**Setting the volume per atom of AlGa7Sb8 (Pmm2) through the biaxial strain in the (001) plane**

The aim is to find the biaxial strain in the (001) plane at which AlGa7Sb8 (Pmm2) has a volume per atom of 28.13 Å³, to within 0.04 Å³. Calculations use PBEsol in VASP. Runs are possible only at -2.4, -1.6, -0.8 and 0 %.

We start at 0 %. The result is 28.64 Å³. The last result is too high, and stretching a crystal usually gives it more volume. The next setting is −0.8 %. It yields 28.39 Å³.

A linear estimate from the last two runs puts the target near −1.63 %. We run at −1.6 %, the closest setting, and get 28.14 Å³. That is close enough to 28.13 Å³. No further runs are needed.

The following table gives every run in sequence.

| strain (%) | volume per atom (Å³) |
|---|---|
| 0 | 28.64 |
| −0.8 | 28.39 |
| −1.6 | 28.14 |